# Screening of crystals that contain cobalt for a given maximum zone-centre phonon frequency without LO shift

Among 10 crystals that contain cobalt, a crystal with a maximum zone-centre phonon frequency without LO shift of 387.2 cm⁻¹, within 8.0 cm⁻¹, is sought. Candidates are calculated one after another with MACE-MPA-0, using MACE.

Earlier calculations provide the mean nearest-neighbour distance for every candidate. These values are given in the following table.

```
candidate,structure,mean nearest-neighbour distance (Å)
TaCoIrRu,Pmmm,2.697
Al4CoCuO8,F-43m,1.942
CoPtMo2,P3m1,2.625
Al2CoPt,P4/mmm,2.590
Co2PBr,P-6m2,2.383
Al5Co2PtRu2,P4mm,2.540
CoPd3B2,Fmm2,2.278
CoPd2PtSi4,Pm,2.372
CoCuPd,P-3m1,2.599
Al4CoIr,Cmmm,2.485
```

For crystals that contain cobalt, the maximum zone-centre phonon frequency without LO shift is mostly lower where the mean nearest-neighbour distance is larger, according to earlier results. This relation informs the selection.

The first crystal taken up is CoPtMo2, and its maximum zone-centre phonon frequency without LO shift is found to be 188.0 cm⁻¹. Since the value falls short of the target, the next candidate should have a smaller mean nearest-neighbour distance. The calculation for CoPd2PtSi4, whose mean nearest-neighbour distance is 2.372 Å, gives 374.2 cm⁻¹. Because the result lies below the target, the choice falls on a crystal with a smaller mean nearest-neighbour distance, namely CoPd3B2 (2.278 Å). The calculated value is 390.5 cm⁻¹. This satisfies the tolerance, so the crystal is the one sought. The search required three runs in total.